Search among crystals that contain zirconium for a given density

Out of 9 crystals that contain zirconium, I want one whose density comes to 4.576 g/cm³ within 0.300 g/cm³. The calculations use revPBE in SIESTA, and I do them for one candidate at a time. The mean atomic mass is already known for every candidate and is listed below.

| candidate | mean atomic mass (u) |
|---|---|
| BaSrZrRuO6 (F-43m) | 51 |
| ZrIr3 (Cu3Au type) | 167 |
| ZrNbN2 (P-6m2) | 53 |
| ZrHfCN (Cm) | 74 |
| ZrNiSi2 (P4/mmm) | 52 |
| Zr3Ti4VSi8 (Pmm2) | 46 |
| ZrHfTaN3 (P2_1/m) | 82 |
| Zr3HfTi4Si8 (Pmm2) | 54 |
| ZrSi3O8 (R3m) | 25 |

I picked the candidate using earlier results for crystals that contain zirconium, where the density is mostly higher when the mean atomic mass is higher. First run: ZrHfCN, giving 9.780 g/cm³. Above the target, so next comes ZrSi3O8, whose mean atomic mass is lower at 25 u. It gives 2.042 g/cm³. The straight line through the last two results meets the target near a mean atomic mass of 41 u, so I ran Zr3Ti4VSi8, whose mean atomic mass of 46 u is the closest left. It gives 4.735 g/cm³. This crystal meets the criterion, so I stopped after three runs.